## Finding a crystal with a given band gap among crystals of space group Fm-3m

Take 12 crystals of space group Fm-3m. We look for a band gap of 3.629 eV, with a tolerance of 0.200 eV. We calculate one crystal after another with HSE06@PBE in GPAW. The geometries were fixed in advance. They had been relaxed with PBEsol.

Each candidate comes with a known mean atomic mass. The table shows these values.

```
candidate   mean atomic mass (u)
Cs2LiSbI6                 115.59
BaCaLi2H6                  19.73
Ba2LaPO6                   54.05
NaSr2ClO6                  32.97
Na6BrClO2                  28.53
Ca2LiReO6                  36.93
Ba2LiReO6                  56.38
Li6MgCl8                   23.30
Cs2PtCl6                   74.84
Cs2AgAsBr6                 92.80
Li6MgF8                    14.53
Cs2PdF6                    54.03
```

Among crystals of space group Fm-3m, earlier results link the two properties. A higher mean atomic mass mostly comes with a smaller band gap. That guides the next choice.

We calculate Cs2PdF6 first and get 4.509 eV.

The result is too high, so the next mean atomic mass should be higher. Ba2LiReO6 has 56.38 u. It gives 3.529 eV.

That is close enough to the target. This crystal is the one, and it took two runs to find.